Here I look among 12 crystals of two elements for one with a density of 6.12 g/cm³ within 0.20 g/cm³, calculating each candidate in turn with vdW-DF-cx in VASP 6.6.1.

Below is the mean atomic mass of every candidate, known before the search.

```
candidate	mean atomic mass (u)
NiO (rock salt)	37.3
CaF2 (P4/mmm)	26.0
BN (Fmm2)	12.4
ScF3 (ReO3 type)	25.5
TiO (P4/mmm)	31.9
BAs (zinc blende)	42.9
PbS (rock salt)	119.6
KCl (rock salt)	37.3
SnSe2 (CdI2 type)	92.2
HfC (rock salt)	95.3
YSb (rock salt)	105.3
SmS (zinc blende)	91.2
```

I choose using a trend from earlier results for crystals of two elements: where the mean atomic mass is higher, the density is mostly higher as well.

My first choice is HfC, which gives 12.84 g/cm³. To bring the value down I need a lower mean atomic mass, so I calculate BN (12.4 u) and find 2.33 g/cm³. A linear estimate from the last two results gives a mean atomic mass of about 42.3 u. The closest remaining candidate is BAs (42.9 u), which yields 5.15 g/cm³. The value is too low, so the next candidate is SmS, with a higher mean atomic mass of 91.2 u. It yields 4.67 g/cm³. With SmS I went further from the target, contrary to the rule of thumb. The mean atomic mass alone does not decide the matter, and I go on. To bring the value up I need a higher mean atomic mass, so I calculate SnSe2 (92.2 u) and find 5.95 g/cm³. That matches the target of 6.12 g/cm³ within the tolerance, so I stop here.